## Target longitudinal speed of sound in crystals of space group Imm2 that contain oxygen

We look for a longitudinal speed of sound of 6.1 km/s, within 0.2 km/s, among 15 crystals of space group Imm2 that contain oxygen. Each candidate gets its own PBEsol calculation in the unnamed plane-wave code.

The table lists the volume per atom of each candidate from earlier calculations.

| candidate | volume per atom (Å³) |
|---|---|
| BaSrCa2Sb2O | 28.86 |
| ScGa2InO6 | 11.28 |
| LuYAl2O6 | 9.99 |
| NaLi3Cu4O4 | 12.32 |
| TiWO4 | 16.05 |
| Mg2Zn2SiSnO8 | 10.53 |
| MgZn4O5 | 11.79 |
| SrHf2PbO6 | 13.64 |
| Mg2Zn2CdO5 | 12.60 |
| CsRbO2 | 23.54 |
| MgZn4S3O2 | 16.13 |
| TiZn2Ni2SiO8 | 9.91 |
| MgZnAl2Ga2O8 | 9.94 |
| CsRb5O6 | 22.24 |
| SiGeSnPbO8 | 10.78 |

The choice is guided by earlier results. For crystals of space group Imm2 that contain oxygen, a larger volume per atom mostly means a lower longitudinal speed of sound.

We start with Mg2Zn2SiSnO8, which gives 7.0 km/s.

This is too high. The next candidate should have a larger volume per atom. Mg2Zn2CdO5, at 12.60 Å³, gives 5.9 km/s.

This is within the tolerance. The search is complete.